Among 11 crystals of space group Cmmm that contain tungsten, one is sought whose density equals 15.17 g/cm³ within 0.30 g/cm³. Each candidate is calculated in turn with SCAN in VASP.

For all candidates, the mean atomic mass is available in advance, as shown below.

| candidate | mean atomic mass (u) |
|---|---|
| AlWO4 | 46 |
| AgW | 146 |
| NbW2MoSi8 | 65 |
| MgW | 104 |
| VW | 117 |
| TiW | 116 |
| TiAl6W | 49 |
| TiW2MoSi8 | 61 |
| NbW | 138 |
| TaW | 182 |
| WMo | 140 |

In earlier results for crystals of space group Cmmm that contain tungsten, those with a higher mean atomic mass mostly had a higher density. The search relies on this trend when choosing candidates.

1. For the first candidate, NbW, the calculated density is 13.92 g/cm³.
2. The value falls short of the target. The next choice is AgW, which has a higher mean atomic mass of 146 u, and the calculation gives 15.07 g/cm³.

Since this result is within the tolerance of the target value, the search among the candidates is complete.